For 9 crystals that contain oxygen, the question is which one reaches a density of 7.21 g/cm³ within 0.10 g/cm³. One candidate after another is calculated with PBE, using CP2K.

For all candidates, the mean atomic mass is known already, as listed here.

```
candidate            mean atomic mass (u)
Zr2SiGeO8 (C2)                      34.26
AlInO3 (R-3c)                       37.96
LaYCu2O4 (C2/m)                     52.36
ZrSO (half-Heusler)                 46.43
Cu7AuO4 (P2/m)                      58.82
NaVO2 (C2/m)                        26.48
Y3ScO6 (R3)                         40.77
TaInGe2O6 (P4/mmm)                  53.70
Ba2SnPbO6 (Fm-3m)                   69.66
```

Earlier results for crystals that contain oxygen show that those with a higher mean atomic mass mostly have a higher density, and this guides the choice.

The first candidate is LaYCu2O4, with a calculated density of 5.07 g/cm³.

A higher mean atomic mass is needed after this low result, and Ba2SnPbO6, at 69.66 u, is calculated next, giving 7.24 g/cm³.

In total two runs were needed to find the crystal that was looked for.